Which pressure gives TiAlMoC (P-3m1) the volume per atom we want

I ran PBEsol in the unnamed plane-wave code to find the pressure at which TiAlMoC (P-3m1) reaches a volume per atom of 12.836 Å³. The tolerance was 0.020 Å³. The runs are limited to 0, 2, 4 and 6 GPa.

At 4 GPa, the first result is 12.984 Å³. The current value is too high. The relevant fact here is that pressure lowers the volume per atom. Following it, the next setting is 6 GPa. That run gives 12.847 Å³. That result meets the target within the tolerance. No further runs are needed.